**Screening crystals of space group I4/mmm that contain oxygen for a chosen shear modulus**

Out of 13 crystals of space group I4/mmm that contain oxygen, we wanted the one whose shear modulus is 37 GPa, give or take 4 GPa. Each candidate was calculated in turn with PBEsol, using VASP 6.6.1. We already have the formation energy of each candidate from previous calculations. They are:

```
candidate   formation energy (eV/atom)
Mg4ZnO5                          -2.54
Sr2SiO4                          -2.97
Y2SeO2                           -3.17
CsAuO                            -0.87
Ca4As2O                          -1.76
Ca4Sb2O                          -1.68
KAgO                             -0.82
Cs2Rb2Br2O                       -1.48
HfSn2O6                          -2.22
Ca4Bi2O                          -1.58
Ca4P2O                           -1.73
Bi2TeO2                          -0.98
Zr2HfO6                          -3.55
```

The choice is guided by earlier results for crystals of space group I4/mmm that contain oxygen: in those, a higher formation energy mostly came with a lower shear modulus. The first candidate is HfSn2O6, and its shear modulus comes out at 69 GPa. This is more than the target, which points toward a higher formation energy. Ca4Bi2O, with -1.58 eV/atom, gives 31 GPa. From a linear estimate based on the last two results, a formation energy of about -1.68 eV/atom is needed. Among the remaining crystals Ca4Sb2O, at -1.68 eV/atom, is nearest to that. It gives 35 GPa. At 35 GPa, the result for Ca4Sb2O is within the tolerance, and the search stops after three runs.